### Controlling the mean nearest-neighbour distance of ZnGeSeC (I2_12_12_1) through the biaxial strain in the (100) plane

We searched for the biaxial strain in the (100) plane that brought the mean nearest-neighbour distance of ZnGeSeC (I2_12_12_1) to 2.1071 Å, within 0.0010 Å, using PBEsol calculations performed with VASP. The grid of settings comprised 0, +1.5, +3 and +4.5 % only.

Starting at +3 %, we obtained 2.1165 Å.
The run so far had given a value that was too high. The next setting, 0 %, was taken on the side indicated because stretching a crystal usually moves its atoms apart. It yielded 2.0987 Å.
The straight line through the previous two runs crossed the target at about +1.4 %. At +1.5 %, the setting nearest to this, the value was 2.1075 Å.
With this result inside the tolerance, the search ended.

Each calculation reported in this section appears in the table below, in the order in which it was run.

```
strain (%)  mean nearest-neighbour distance (Å)
3                                        2.1165
0                                        2.0987
1.5                                      2.1075
```